### The in-plane stress of SnBr2F2 (Cmmm) as a function of biaxial strain in the (010) plane: work so far

For SnBr2F2 (Cmmm), the task is to tune the biaxial strain in the (010) plane until the in-plane stress is −3.5 GPa, within 0.3 GPa. Each setting is calculated with r2SCAN+D3(BJ) in the unnamed plane-wave code. The setup allows runs at -2.4, -1.2, +1.2 and +2.4 % only, and nothing in between.

At +1.2 %, the starting point, the result is 1.4 GPa.

Our current value was too high. Physics helps here: more stretching needs more tensile stress. That fixes the side of the next setting, −2.4 %, and the run there gave −3.5 GPa. That meets the target of −3.5 GPa within the tolerance, which ends the search after two runs.